### Selecting from crystals of three elements by Debye temperature

Which of 12 crystals of three elements reaches a Debye temperature of 876.3 K, within 20.0 K? We answer this with PBEsol in Quantum ESPRESSO, calculating one candidate at a time.

Earlier calculations supply these values of the volume per atom for the candidates:

| candidate | structure | volume per atom (Å³) |
|---|---|---|
| ZnCdTe2 | P-4m2 | 31.0 |
| MnPtAs | half-Heusler | 17.3 |
| LaYO3 | P-6m2 | 20.3 |
| CsPbF3 | cubic perovskite | 22.2 |
| AlInO3 | cubic perovskite | 9.9 |
| Ti2TaSi6 | C222 | 14.0 |
| Hf2SeN2 | Immm | 17.3 |
| Rb3NaBr4 | Pm-3m | 37.4 |
| ZnCdO2 | P-4m2 | 13.8 |
| LiBiO3 | R3c | 11.7 |
| BaFe2P2 | I4/mmm | 17.2 |
| ScAl3O6 | R3 | 9.2 |

The search draws on a trend from earlier results: crystals of three elements with a larger volume per atom mostly have a lower Debye temperature.

We start with LaYO3, whose Debye temperature comes out as 352.4 K.

To raise the value, the next candidate is AlInO3, with a smaller volume per atom of 9.9 Å³. It gives 581.5 K.

Since the value is too low, we move to a smaller volume per atom and calculate ScAl3O6 (9.2 Å³), which yields 865.2 K.

This crystal meets the target, and the search ends.